### Biaxial strain in the (0001) plane and the Fermi velocity of NiSb (NiAs type)

The question addressed here is at which biaxial strain in the (0001) plane the Fermi velocity of NiSb (NiAs type) comes to 6.0 ×10⁵ m/s, allowing a deviation of 0.1 ×10⁵ m/s. Calculations with PBEsol, run in SIESTA, are used to answer it. Calculations in this data set can be run only at -2, -1, 0, +1 and +2 %, and no intermediate settings are available.

Starting at 0 %, the value obtained is 5.8 ×10⁵ m/s.

This is too low, and a single run does not show which way to move, so a second run is made at +1 %, which gives 5.5 ×10⁵ m/s.

Drawing a straight line through the two most recent results puts the target at about −0.7 %. The closest setting that can be used is −1 %, which gives 6.1 ×10⁵ m/s.

As this lies within the tolerance of the target, the search ended at this point.

Each run mentioned in this section appears in the table below, arranged in the order of execution.

```
strain (%)  mean Fermi velocity (×10⁵ m/s)
0                                      5.8
1                                      5.5
−1                                     6.1
```